A crystal with a chosen formation energy among crystals that contain vanadium

The question is which of 16 crystals that contain vanadium reaches a formation energy of -2.21 eV/atom, within 0.10 eV/atom. Each candidate is calculated in turn, with PBEsol in GPAW. Each candidate's mean atomic mass is already available:

```
candidate    structure  mean atomic mass (u)
V2CoAu          P4/mmm                    89
TaV2PO10            P4                    34
VPdPtSi         Pmc2_1                    95
VTlC2              R3m                    70
VSnO4             Cmmm                    39
VCu3Se4          I-42m                    70
VW7N8             P3m1                    91
TaVS5              P-1                    56
VMoO5             I4mm                    32
Ti2V2PdSi3        Pmmm                    49
VPO5              C2/m                    23
V2GeSn             R3m                    73
VGe3             Pm-3n                    67
La2VZnO6        P4/mmm                    49
VB2           P6_3/mmc                    24
Ta3NbV2AsP5         Cm                    81
```

The choice uses a trend seen before in crystals that contain vanadium. Crystals of this kind with a higher mean atomic mass mostly have a higher formation energy. The first candidate, V2GeSn, gives 0.43 eV/atom. Too high. So the next candidate has a lower mean atomic mass. This is VPO5, at 23 u. Result: -2.22 eV/atom. This crystal is the one sought. The search ends.